Search over pressure for a chosen density of K2SrH2Br2 (P4/mmm)

I want to know at which pressure the density of K2SrH2Br2 (P4/mmm) reaches 2.54 g/cm³, within 0.04 g/cm³. I answer this with PBEsol+D3 calculations in GPAW. The available runs cover 0, 2, 4 and 8 GPa and nothing in between.

At 8 GPa the result is 3.42 g/cm³.

With the value too high, I used what is known from physics: pressure raises the density. That pointed me to 2 GPa, and the run gave 2.87 g/cm³.

Drawing a straight line through the last two results puts the target at about −1.6 GPa. At 0 GPa, the nearest setting I can use, the result is 2.55 g/cm³.

This result meets the target within the tolerance, and three runs were enough.